Effective hole mass across crystals of four elements

Which of 12 crystals of four elements gives an effective hole mass of 0.179 mₑ? We accept results within 0.040 mₑ. Calculations use PBEsol in GPAW 26.7.0, one candidate at a time. Earlier calculations give the band gap of each candidate. The table below lists them.

```
candidate,structure,band gap (eV)
Cd4Te2SeS,Cm,0.396
Ga4As2BrCl,Pm,0.730
Al2In2Se3S3,C2,0.728
InBSbP,R3m,0.389
Sc2BiBrO4,P4/mmm,2.126
AlHgNO,Pmma,1.905
Li2In2SeS3,C2,1.968
Cs4Sn3PbCl12,Im-3m,0.794
Cs2Pt3Se2S2,Fmm2,1.358
AuAsP2Se7,C2,0.411
ZrSn2PbO6,Fm-3m,1.746
CsRbPt3S4,Cmmm,1.437
```

The choice is guided by earlier results for crystals of four elements. They show that a larger band gap mostly comes with a larger effective hole mass. The search begins with Ga4As2BrCl, which gives 0.650 mₑ. Above target. The next choice is InBSbP, with a smaller band gap of 0.389 eV. Its result is 0.158 mₑ. This crystal matches the target within the tolerance. The search is done.